Which of 12 crystals of three elements has a minimum direct gap of 3.61 eV, within 0.20 eV? To find out, the minimum direct gap is calculated with HSE06@PBE in GPAW 26.7.0, one candidate at a time. All values refer to crystal structures that were relaxed beforehand with r2SCAN. The following table gives the known mean atomic mass for every candidate.

```
candidate         structure  mean atomic mass (u)
ZrGeO4                P-4m2                    38
Cd4SeS3                P3m1                    78
LaAlO3     cubic perovskite                    43
Y3CF5                 P-62m                    42
SrCaS2               P4/mmm                    48
TlBiSe2                R-3m                   143
SrZrO3                 Pnma                    45
Ge2TeS                   Cm                    76
Hf3GeO8                Cmmm                    61
Cd2P3I                 C2/c                    74
Al3GaSe6                 Cm                    62
Zr3HfO8               P-4m2                    48
```

Among crystals of three elements, the mean atomic mass and the minimum direct gap tend to move in opposite directions in earlier results, so a higher mean atomic mass points to a smaller minimum direct gap. This helps decide where to look.

The calculation begins with Cd4SeS3 and returns 1.62 eV. The value lies below the target. A lower mean atomic mass is needed, and SrCaS2, with 48 u, gives 3.57 eV. That is within the tolerance, so this crystal is the one the search was looking for, found after two runs.